Among 11 crystals of three elements, one with a band gap of 2.6 eV, within 0.1 eV, was sought by calculating candidates in sequence with GPAW 26.7.0 and PBE0@PBE. All structures had first been relaxed using LDA. Below, each candidate is listed with its mean atomic mass, which is already known.

```
candidate  structure  mean atomic mass (u)
Li2TeO3           Cc                  31.6
ZnAl2O4       spinel                  26.2
GaAlN2          P3m1                  31.2
Si2GeN4       P2_1/m                  26.4
HfGeO4          Cmmm                  52.5
LuTaO4         P-4m2                  70.0
Ga2InAs3        Imm2                  79.8
Al5GaN6         P31m                  24.1
Ga7InN8         P3m1                  44.7
MgGa2O4       spinel                  32.5
GaAlN2           R3m                  31.2
```

For crystals of three elements, earlier results indicate that the band gap is mostly smaller where the mean atomic mass is higher. I chose the candidates accordingly.

A first calculation for Si2GeN4 gave 6.1 eV.

As the result was above the target, the next candidate needed a higher mean atomic mass. LuTaO4, with 70.0 u, gave 5.2 eV.

The value was too high. Ga2InAs3 has a higher mean atomic mass (79.8 u) and gave 1.6 eV.

The results and the search rule place the wanted crystal at a mean atomic mass between 70.0 u and 79.8 u. Because no untried candidate lies in that range, the search ends here after three runs. Of the crystals computed, Ga2InAs3 came nearest, at 1.6 eV.